This section asks which biaxial strain in the (001) plane gives GaN (rock salt) a minimum direct gap of 2.48 eV, within 0.01 eV. Each run is a PBE calculation in VASP. The choice is restricted to the settings -4.5, -3, -1.5 and 0 %, since runs are possible at these values only.

Our first run is at -3 % and gives 2.40 eV.

The value is below the target. One run alone cannot tell us the direction, so we try 0 % next and obtain 2.34 eV.

That moved away from the target, so we turn around and try -4.5 %, which yields 2.48 eV.

The result falls within the tolerance, which completes the search in three runs.

The runs discussed so far are gathered below, listed in the sequence in which they were done.

```
strain (%)  minimum direct gap (eV)
-3                             2.40
0                              2.34
-4.5                           2.48
```